For ScS (rock salt), which strain along [001] under uniaxial stress gives a Drude plasma energy of 6.796 eV? A result within 0.005 eV counts. We find out with PBEsol in the unnamed code. Keep the available settings in mind. They are 0, +0.8, +1.6 and +2.4 %, and nothing in between.

At 0 %, the first run gives 6.809 eV. Since the first setting was at the end of the list and gave a value that is too high, the remaining settings all lie on one side. We take +1.6 %. The result is 6.756 eV. The results at 0 % and +1.6 % fall on either side of the target. We try +0.8 %, which lies between them, and get 6.797 eV. The search ends here, after three runs, since this result meets the target within the tolerance. To hit exactly 6.796 eV, interpolation between the runs suggests about +0.820 %.